For 17 crystals of three elements, the density is not yet known. The crystal that reaches 3.8 g/cm³, within 0.3 g/cm³, is located by calculating the candidates successively with r2SCAN in the unnamed plane-wave code.

The candidates, together with their known mean atomic mass, are as follows:

```
candidate  structure  mean atomic mass (u)
NiCu2Ag         P4mm                 73.41
Ti3Zn2W       P4/mmm                 76.37
LaMg2Ge2       P-3m1                 66.56
Hf3AlC          Cmcm                114.89
BaSnS2        P2_1/c                 80.04
Al2NiRh      Heusler                 53.89
Hf3NbN4         Pmmm                 85.55
Fe3Ni8Au        Pmmm                 69.50
Al5As2P3        Imm2                 37.77
Hg4TeSe3        P3m1                145.86
MgHgS2            Cm                 72.25
LiScGe        P6_3mc                 41.51
Cd2SeS          P3m1                 83.96
Sc5In2N7        C2/m                 39.46
V3Ga3N8          P-6                 33.86
LiTi2O4       spinel                 23.81
Sn3PbS4        Pm-3m                 86.45
```

Among crystals of three elements, a higher mean atomic mass has generally gone together with a higher density in earlier results, and the search makes use of this. The first candidate is Sn3PbS4, for which the density comes out as 5.7 g/cm³. Being too high, this result points to a crystal with a lower mean atomic mass. The choice falls on LaMg2Ge2 (66.56 u), which yields 4.4 g/cm³. Drawing a straight line through the last two points, one expects the target at a mean atomic mass of roughly 57.38 u. Al2NiRh, with 53.89 u, lies nearest to this and yields 7.1 g/cm³. For Al2NiRh, the value departs from the target rather than approaching it, which shows that the mean atomic mass is not all that matters. The search goes on. As the result exceeds the target, the next candidate should have a lower mean atomic mass. LiTi2O4, with 23.81 u, gives 3.8 g/cm³. This crystal therefore meets the requirement, and the search ends.